## The volume per atom of SiGe (P-6m2) as a function of biaxial strain in the (0001) plane

The question considered here is the biaxial strain in the (0001) plane at which SiGe (P-6m2) attains a volume per atom of 22.218 Å³, with a tolerance of 0.060 Å³. Calculations with MACE-MPA-0, carried out in MACE, are used to answer it. Calculations are available only at 0, +1.2, +2.4 and +3.6 %.

A first calculation at 0 % yields 21.836 Å³. Because stretching a crystal usually gives it more volume, a value that is too low points to +2.4 % as the next setting. This run gives 22.658 Å³. On a linear estimate from the last two points, the target would be met at about +1.1 %. A run at +1.2 %, the nearest setting available, gives 22.241 Å³. This satisfies the tolerance. The search therefore ends, having required three runs in total.